The aim was to find which of 13 crystals of space group Pm-3 had a formation energy of -0.393 eV/atom, within 0.030 eV/atom. The formation energy was calculated for one candidate at a time with PBE in VASP 6.6.1.

The volume per atom of each candidate was known from earlier calculations and is listed below.

| candidate | volume per atom (Å³) |
|---|---|
| Mo6SnAs | 16.026 |
| V6GaPb | 14.845 |
| Ta6AuSb | 18.339 |
| V6AlP | 13.113 |
| SrCaPt6O8 | 12.781 |
| AlPtMo6 | 15.536 |
| MgPt6PbO8 | 12.514 |
| W7Mo | 16.366 |
| Nb6GaPb | 18.371 |
| InMo6As | 15.995 |
| V6GeSn | 14.411 |
| TiW7 | 16.384 |
| Nb6BiSb | 18.930 |

Earlier data on crystals of space group Pm-3 linked a larger volume per atom with a higher formation energy in most cases. This relation, limited to crystals of space group Pm-3, directed the search. First, V6GeSn was calculated. Its formation energy came out as -0.186 eV/atom. Too high. A smaller volume per atom was sought, and V6AlP, at 13.113 Å³, gave -0.385 eV/atom. The match was found here, after two runs.